Calculations with PBEsol, carried out in VASP 6.6.1, were used to determine the biaxial strain in the (001) plane at which the density of ZrHfNbN3 (I4mm) equals 9.50 g/cm³ within 0.02 g/cm³. Calculations are available only at the following settings: 0, +1, +2 and +3 %.

At 0 %, the initial calculation yields 9.97 g/cm³.

As stretching a crystal usually lowers its density, and the value obtained so far was too high, the search continued with +1 %. The result was 9.81 g/cm³.

A straight line through the last two runs reaches the target at about +2.9 %. The nearest available setting is +3 %, which gives 9.50 g/cm³.

This value lies within the tolerance of the target, and the search stops after three runs.

All of the runs described in this section appear in the table below, ordered as they were performed.

\begin{tabular}{lr}
\hline
strain (\%) & density (g/cm³) \\
\hline
0 & 9.97 \\
1 & 9.81 \\
3 & 9.50 \\
\hline
\end{tabular}